We ask at which shear strain between [100] and [001] the minimum direct gap of ScAl7N8 (Cm) reaches 3.914 eV, within 0.006 eV, and answer this with calculations using PBEsol in GPAW 26.7.0. Only the settings 0, +1.5, +3 and +4.5 % enter the calculations, so the answer must come from among them.

A first run at +1.5 % returns 3.925 eV. We need a second point to find the direction, as the result is too high. At +4.5 %, the calculation yields 3.855 eV. Since the runs at +1.5 % and +4.5 % bracket the target, we try +3 %, which lies between them, and obtain 3.897 eV. No available setting meets the target. The target of 3.914 eV lies between the results for +1.5 % and +3 %, which are neighbours, and +1.5 % comes closest with 3.925 eV. Linear interpolation between them places the target near +2.1 %.